Aim of this series: pick out, from 13 crystals that contain iridium, a crystal with a mean nearest-neighbour distance of 2.550 Å within 0.030 Å, calculating one candidate at a time with PET-OMat-S in UPET. The table gives the known mean atomic mass of every candidate.

```
candidate,mean atomic mass (u)
IrO2 (rutile),74.74
Ti2Ta2NiIr5 (P4mm),147.74
Sc4CoIr7 (C2/m),132.02
KIrS2 (P-3m1),73.86
NiIrSi2 (Pmn2_1),76.77
HgIr3N (Pm-3m),158.25
Sc3HfIr8 (R3m),154.26
AgIr (P4/mmm),150.05
NiIr2 (CdI2 type),147.71
IrRuSiGe (P4mm),98.50
LaIrP (I4_1md),120.70
IrO2 (Pa-3),74.74
Ir3Mo (P6_3/mmc),168.15
```

Earlier results for crystals that contain iridium showed that those with a higher mean atomic mass mostly had a larger mean nearest-neighbour distance. This guided the choice of candidates.

Run 1 was on Ir3Mo. The mean nearest-neighbour distance came to 2.720 Å.

The last result was above the target. Next was NiIr2, chosen for its lower mean atomic mass of 147.71 u, and it gave 2.595 Å.

Above target, so the search went to Sc4CoIr7, whose mean atomic mass of 132.02 u is lower. Result: 2.687 Å.

The run on Sc4CoIr7 did not follow the rule of thumb and took the result away from the target. Other factors besides the mean atomic mass were at work. The search went on. Since the value was too high, the next candidate needed a lower mean atomic mass. LaIrP, at 120.70 u, was run and gave 2.600 Å.

Too high, so a crystal with a lower mean atomic mass was taken next: NiIrSi2 (mean atomic mass 76.77 u). It gave 2.372 Å.

To bring the value up toward the target, a higher mean atomic mass was tried: IrRuSiGe, at 98.50 u, which gave 2.554 Å.

Done: IrRuSiGe, at 2.554 Å, met the target after six runs in all.